One candidate at a time, HSE06 calculations in VASP 6.6.1 give the band gap of 11 crystals that contain calcium, until one reaches 7.6 eV within 0.2 eV. The underlying structures come from a prior relaxation with r2SCAN. For all candidates, the mean atomic mass is known beforehand:

```
candidate       structure  mean atomic mass (u)
Ba3CaPd2O6             C2                    63
CaCr4CoO8           F-43m                    31
Ca3MgO4              Cmmm                    26
Ca12Si3SnO4         Im-3m                    37
Ca5Se4S              Immm                    55
Ca2Ge        antifluorite                    51
Ca3Ag8              Im-3m                    89
Ca3Cu8              Im-3m                    57
CaSO4                Cmcm                    23
CaMnO2             P4/mmm                    32
CaMgO2               Pmmn                    24
```

In crystals that contain calcium, earlier results link a higher mean atomic mass mostly to a smaller band gap. This trend guides which candidate comes next.

The search begins with Ba3CaPd2O6, at 2.1 eV. Too low, so we move to a lower mean atomic mass: CaSO4, with 23 u, gives 7.6 eV. This is within tolerance of the target, 7.6 eV, so this crystal is the one sought. The search took two runs.